### Screening crystals of space group Cmcm by formation energy

To find which of 11 crystals of space group Cmcm reaches a formation energy of -0.42 eV/atom (within 0.08 eV/atom), I calculated candidates one after the other using PBE in GPAW. From calculations done before, the mean nearest-neighbour distance of each candidate is as follows:

| candidate | mean nearest-neighbour distance (Å) |
|---|---|
| ZrTlCuS3 | 2.5132 |
| CdCuAg | 2.7051 |
| ZrGe | 2.6947 |
| ZrSi2 | 2.5843 |
| NaFeF3 | 2.1416 |
| LiTaO3 | 1.9206 |
| SrSi | 2.8808 |
| YAlGe | 2.8044 |
| Re3B | 2.2336 |
| NaHO | 1.4255 |
| SrLaNiO4 | 2.0993 |

For crystals of space group Cmcm, previous results suggest that the mean nearest-neighbour distance and the formation energy mostly rise together. Candidates with a larger mean nearest-neighbour distance should therefore have a higher formation energy, and I chose on that basis.

The first candidate was YAlGe, and its formation energy came out as -0.67 eV/atom. That is too low, so the next candidate needed a larger mean nearest-neighbour distance: SrSi, with 2.8808 Å. It gave -0.47 eV/atom. That puts it within the tolerance, so I stopped the search with this crystal.